### Tuning the lattice parameter b of Ni3PtGe4 (Pm) by share of Ni replaced by Co

Runs with PBEsol in VASP search for the share of Ni replaced by Co that brings the lattice parameter b of Ni3PtGe4 (Pm) to 3.357 Å, within 0.007 Å. Runs are possible only at 0, 33.3, 66.7 and 100 %.

Starting at 0 % yields 3.511 Å. Already at an end of the range, the first run gave a value that is too high. That leaves settings on one side only. Next is 66.7 %, which gives 3.461 Å.

The last step went the right way but not far enough. Next comes 100 %, further on. It gives 3.362 Å. That meets the target: 100 %, with 3.362 Å, after three runs.